Using the unnamed code with PBE, we search for the biaxial strain in the (110) plane at which the maximum zone-centre phonon frequency without LO shift of Pt2Si (I4/mmm) comes to 300.82 cm⁻¹ within 1.00 cm⁻¹. Runs can be carried out at 0, +0.8, +1.6 and +2.4 % but not in between or beyond these settings.

A first calculation at 0 % yields 319.41 cm⁻¹. Next came +0.8 %, which gave 310.27 cm⁻¹. It was chosen because the first run, made at the outermost setting, had produced a value that was too high, leaving only the settings on one side.

A linear estimate through the two most recent results points to about +1.63 %. At +1.6 %, the nearest setting available, we get 300.63 cm⁻¹. This meets the tolerance, and the search ends here, having taken three runs in total.